Target: minimum direct gap of ScGaN2 (R-3m) equal to 2.48 eV (tolerance 0.02 eV). Varied: biaxial strain in the (0001) plane. Method: PBE, VASP 6.6.1. The data set contains runs at -1, 0, +1 and +2 % and at no other settings.

The first run, at 0 %, gives 2.63 eV. Since the result exceeds the target and one run cannot show the trend, +2 % is tried next. Result: 2.29 eV.

A straight line through the last two runs reaches the target at about +0.9 %. The nearest available setting is +1 %, which gives 2.47 eV. With 2.47 eV at +1 %, the target of 2.48 eV is met after three runs.